We searched for the biaxial strain in the (0001) plane that brought the maximum zone-centre phonon frequency without LO shift of Al2O3 (R3m) to 817.53 cm⁻¹, within 6.00 cm⁻¹, using PBE calculations in Quantum ESPRESSO 7.5. Runs could be carried out only at -3, -2, -1 and 0 %.

We started at -3 %, which gave 946.86 cm⁻¹. The opening run sat at one end of the range of settings, and its result was too high. That left settings on one side only, and the run at -2 % that followed gave 903.88 cm⁻¹. From the last two runs, a linear estimate placed the target near 0.0 %. We used the closest available setting, 0 %, and obtained 820.90 cm⁻¹. This met the requirement, and no further runs were made.

All runs made so far are collected in the following table in the order they were carried out.

| strain (%) | max. phonon at Γ, no LO shift (cm⁻¹) |
|---|---|
| -3 | 946.86 |
| -2 | 903.88 |
| 0 | 820.90 |